This study identifies, by calculation, the pressure required for the band gap of LuAl2BiO6 (P4/mmm) to equal 3.00 eV within 0.01 eV. All runs use PBE as implemented in Quantum ESPRESSO. No settings other than 0, 2.5, 5, 7.5 and 10 GPa were included in the calculations.

At 0 GPa, the first run returns 2.81 eV. With the extreme setting yielding an insufficient value in the first run, the remaining candidates all lie on a single side. The subsequent calculation at 5 GPa returns 2.94 eV.

A straight line through the last two runs reaches the target at approximately 7.3 GPa. The nearest available setting, 7.5 GPa, gives 3.00 eV. This value meets the target within the tolerance, and no further calculations are required.